We seek the pressure at which Ga2In3As3P2 (R3m) has a minimum direct gap of 1.503 eV. A deviation of 0.010 eV is accepted. The minimum direct gap is calculated with PBE0, using VASP 6.6.1. A prior relaxation with r2SCAN provided the crystal structures. The choice of setting is limited. A run can be made at 0, 1, 2 and 3 GPa only.

We begin at 0 GPa. The result is 1.282 eV. The value from the first run is too low. That run used the outermost setting, so nothing lies further in that direction. We therefore turn to 1 GPa, and obtain 1.366 eV. A straight line through the last two runs reaches the target at about 2.6 GPa. The nearest available setting is 3 GPa. It gives 1.508 eV. The target of 1.503 eV is thus met. The search required three runs.